Task: find the biaxial strain in the (100) plane that gives HfTi3N4 (Cmmm) a mean nearest-neighbour distance of 2.1290 Å, within 0.0010 Å. The answer comes from PBEsol calculations done in VASP 6.6.1. The available settings are 0, +1, +2 and +3 %, and no others can be run.

A first run at +3 % gives 2.1526 Å.

The current result is too high, and stretching a crystal usually moves its atoms apart. The search therefore continues with +1 %, which gives 2.1388 Å.

A straight line through the last two runs reaches the target at about -0.4 %. The nearest available setting is 0 %, which gives 2.1289 Å.

That meets the target within the tolerance, so the search finishes with three runs.